We search for the pressure that brings the minimum direct gap of KNbO3 (R3m) to 2.94 eV, within 0.01 eV, using PBEsol calculations in the unnamed plane-wave code. The available settings are limited to 0, 2, 4 and 6 GPa.

At 0 GPa, the first run yields 3.05 eV. With the value of the first run too high at the extreme setting, the search can proceed in one direction only. It continues with 4 GPa, giving 2.84 eV. A straight line through the last two runs reaches the target at about 2.1 GPa. The nearest available setting, 2 GPa, gives 2.93 eV. This satisfies the target within tolerance, and the search ends.

Summary of all runs in order of execution:

| pressure (GPa) | minimum direct gap (eV) |
|---|---|
| 0 | 3.05 |
| 4 | 2.84 |
| 2 | 2.93 |